Screening crystals that contain germanium for a chosen elastic constant C11

In this exercise, the elastic constant C11 of 10 crystals that contain germanium is calculated candidate by candidate with r2SCAN+rVV10 in the unnamed code, until one is found at 120.57 GPa within 10.00 GPa. The mean nearest-neighbour distance of each candidate is known from earlier calculations and is listed in the following table.

| candidate | structure | mean nearest-neighbour distance (Å) |
|---|---|---|
| Ge3Pb | P-4m2 | 2.55 |
| SiGe | zinc blende | 2.40 |
| MgZnGe2O6 | R3 | 1.89 |
| SiGe3 | P-4m2 | 2.41 |
| Ge3Sn | P-4m2 | 2.52 |
| PtGe | zinc blende | 2.40 |
| ZnGe2SnO5 | P3m1 | 2.00 |
| Sc4GeTe7 | P-3m1 | 2.88 |
| ScInGe2S5 | P3m1 | 2.53 |
| MgGeO3 | R-3 | 1.89 |

Among crystals that contain germanium, a larger mean nearest-neighbour distance has mostly gone together with a lower elastic constant C11 in earlier results. We use this tendency to choose among the candidates. The search starts at ZnGe2SnO5, whose calculated elastic constant C11 is 192.12 GPa. As the result is too high, we proceed to SiGe, whose mean nearest-neighbour distance of 2.40 Å is larger. The calculation gives 150.41 GPa. Since the value is too high, the next candidate should have a larger mean nearest-neighbour distance. We choose Ge3Sn (2.52 Å), which gives 124.71 GPa. The result matches the target of 120.57 GPa within the tolerance, so this is the crystal we were looking for.